## Solution sheet: strain along [1-100] under uniaxial stress and the density of TaVMoC2 (R3m)

We look for the strain along [1-100] under uniaxial stress that brings the density of TaVMoC2 (R3m) to 10.03 g/cm³. A deviation of 0.01 g/cm³ is allowed. The method is r2SCAN, in VASP. Runs are possible only at 0, +1.5, +3 and +4.5 %.

At 0 %, the first run gives 10.18 g/cm³. The result is too high. Recall that stretching a crystal usually lowers its density. We therefore try +1.5 % and get 10.11 g/cm³. A straight line through the last two runs reaches the target at about +3.2 %. The nearest available setting is +3 %. It gives 10.03 g/cm³. The value lies within the tolerance, so we stop.